Question: at which pressure does the density of states near the Fermi level of TaNbCo6 (P4/mmm) reach 0.855 states/eV per atom, within 0.004 states/eV per atom? Calculations with r2SCAN in Quantum ESPRESSO 7.5 are used to answer it. Before these calculations, all structures were relaxed using PBE. Runs are available only at 0, 4, 8, 12 and 16 GPa.

The first run, at 0 GPa, gives 0.878 states/eV per atom. Too high at the extreme setting means every candidate left lies on one side of it. The next run uses 8 GPa and returns 0.833 states/eV per atom. From the last two points, a linear estimate places the target at about 4.1 GPa. The run at 4 GPa, the closest setting, returns 0.856 states/eV per atom. This lies within tolerance of the target of 0.855 states/eV per atom, and the search ends after three runs.